This search looked for the share of In replaced by Cd at which In2AsN (P3m1) had a lattice parameter a of 3.93 Å, within 0.01 Å. All runs used PBE in VASP. The available settings were 0, 5.56, 12.5 and 25 %, and no runs were made at other values.

We started at 25 %, which gave 3.79 Å. The opening run sat at one end of the range of settings, and its result was too low. That left settings on one side only, and the run at 5.56 % that followed gave 3.90 Å.

A linear estimate from the last two runs put the target at about 0.3 %, so we ran at 0 %, the closest setting available. It gave 3.93 Å. This was close enough to the target, and we stopped the search at that point.